This section asks one question. What strain along the line at right angles to a shortest lattice vector under uniaxial stress gives Cr2Cl3F3 (single layer) a band gap of 1.70 eV, within 0.01 eV? Runs with PBE in CP2K settle it. A separate relaxation with PBEsol gave the crystal structures used here. We can compute results at 0, +0.8, +1.6 and +2.4 %, and at no other setting.

At 0 %, the first run yields 1.76 eV. The search started from an extreme setting. That run gave a value that was too high. All remaining settings therefore lie on one side. The next choice was +1.6 %, which gave 1.69 eV. This matches the target within the tolerance, so the search ends after two runs.